Target density: a search across crystals of space group P6_422

Among 10 crystals of space group P6_422, I searched for one whose density equals 12.60 g/cm³ to within 0.30 g/cm³, using MACE-MPA-0 calculations in MACE, one candidate at a time.

I used the already known mean atomic masses of the candidates, collected in the following table.

| candidate | mean atomic mass (u) |
|---|---|
| SnO2 | 50 |
| CdTe | 120 |
| SiO2 | 20 |
| WSn2 | 140 |
| TaSi2 | 79 |
| VGa2 | 63 |
| VGe2 | 65 |
| VSn2 | 96 |
| VSi2 | 36 |
| MoPb2 | 170 |

Among crystals of space group P6_422, a higher mean atomic mass has mostly gone with a higher density in earlier results, and I chose candidates accordingly. Starting with TaSi2, I obtain 9.08 g/cm³. To raise the result, I turned to CdTe, which has a higher mean atomic mass of 120 u. Its result is 6.19 g/cm³. Contrary to expectation, CdTe ends up further from the target, a reminder that the mean atomic mass is not all that counts. I continued from this point. Since the result falls short of the target, the next candidate has a higher mean atomic mass. I took MoPb2 (170 u) and obtained 12.52 g/cm³. For MoPb2, I obtain 12.52 g/cm³, which satisfies the target after three runs.